We search among 13 crystals that contain aluminium for one with a minimum direct gap of 2.8 eV. A difference of 0.2 eV is allowed. Each candidate is calculated in turn with PBEsol in the unnamed code.

Earlier calculations give the shortest interatomic distance of each candidate. The table below lists them.

\begin{tabular}{lrr}
\hline
candidate & structure & shortest distance (Å) \\
\hline
AlSb & zinc blende & 2.67 \\
AlN & rock salt & 2.02 \\
TaAlO4 & C2/m & 1.81 \\
MgAl2O4 & spinel & 1.92 \\
AlBO3 & R-3c & 1.38 \\
AlN & P4\_2/mnm & 1.87 \\
AlAs & wurtzite & 2.46 \\
AlZnInO4 & R3m & 1.88 \\
AlBiO3 & cubic perovskite & 1.88 \\
Al2O3 & corundum & 1.86 \\
Al2CdS4 & I-4 & 2.26 \\
AlHO2 & Cmc2\_1 & 1.02 \\
AlAs & zinc blende & 2.46 \\
\hline
\end{tabular}

Earlier results hold a useful hint for crystals that contain aluminium. Those with a larger shortest interatomic distance tend to have a smaller minimum direct gap. So the shortest interatomic distance guides the search.

The search begins with Al2O3, which gives 6.0 eV. Too high. We need a larger shortest interatomic distance, so we take AlSb (2.67 Å). It gives 1.5 eV. Too low. We need a smaller shortest interatomic distance, so we take Al2CdS4 (2.26 Å). It gives 2.9 eV. With this crystal the search is complete.